# Matching a target shear modulus within a set of crystals of space group Cm

We have 10 crystals of space group Cm and want the one with a shear modulus of 37.6 GPa, allowing 5.0 GPa. The shear modulus is calculated with PET-MAD-S 1.6 in UPET for one candidate at a time.

We start from the volume per atom of each candidate, which earlier calculations provide. The values are collected below.

\begin{tabular}{lr}
\hline
candidate & volume per atom (Å³) \\
\hline
In5Ag4AuSn2 & 22.445 \\
Hf2Ti2CN3 & 10.819 \\
Si2Ge3Sn2C & 21.482 \\
Ge3Sn2 & 27.747 \\
Ga5AsPN3 & 14.775 \\
Ta3NbN5 & 11.239 \\
Ga2SnPbAs2P2 & 21.885 \\
TaNbW2As8 & 17.714 \\
Sr2Pb2Bi3Cl3 & 34.102 \\
Al5InSbAs3P2 & 23.933 \\
\hline
\end{tabular}

We pick candidates with one trend in mind. In earlier results for crystals of space group Cm, a larger volume per atom mostly came with a lower shear modulus.

Our first run is for Ta3NbN5, which gives 127.4 GPa. That is too high, so the next candidate should have a larger volume per atom: Al5InSbAs3P2, with 23.933 Å³. It gives 36.7 GPa. That is close enough: Al5InSbAs3P2 gives 36.7 GPa. The search is finished after two runs.